Which of 11 crystals of space group I-4 has a mean nearest-neighbour distance of 1.50 Å, within 0.04 Å? The mean nearest-neighbour distance is calculated with rSCAN in VASP, one candidate at a time. Each candidate's mean atomic mass, known beforehand, is listed below.

```
candidate   mean atomic mass (u)
SnSiO4                        35
BSbO4                         33
AlGaAu2Se4                   101
TiSiO4                        23
BNO4                          15
BaW2PbO8                      70
CaMgPb2P4                     75
SiPbO4                        50
Si4Ge5Sn                      59
AlGaCu2Se4                    67
BAsO4                         25
```

Earlier results for crystals of space group I-4 show that those with a higher mean atomic mass mostly have a larger mean nearest-neighbour distance. Used this to choose the next candidate. The first crystal calculated is SnSiO4, giving 1.67 Å. That is above the target. Moved to a lower mean atomic mass with BAsO4, at 25 u. Result: 1.50 Å. This is the crystal sought (target 1.50 Å). Search stopped after two runs.